## Finding the biaxial strain in the (001) plane for a target minimum direct gap in ZnSe (zinc blende)

At which biaxial strain in the (001) plane does the minimum direct gap of ZnSe (zinc blende) come to 1.085 eV, within 0.009 eV? This is answered with calculations in Quantum ESPRESSO 7.5, using PBE. The available settings are limited to 0, +0.8, +1.6 and +2.4 %.

The first run is at 0 %. It gives 1.149 eV. With the starting setting at the edge of what is available and its result above the target, the search can only proceed in one direction. It moves to +0.8 %, where the calculation returns 1.083 eV. That meets the target of 1.085 eV. No further runs are needed.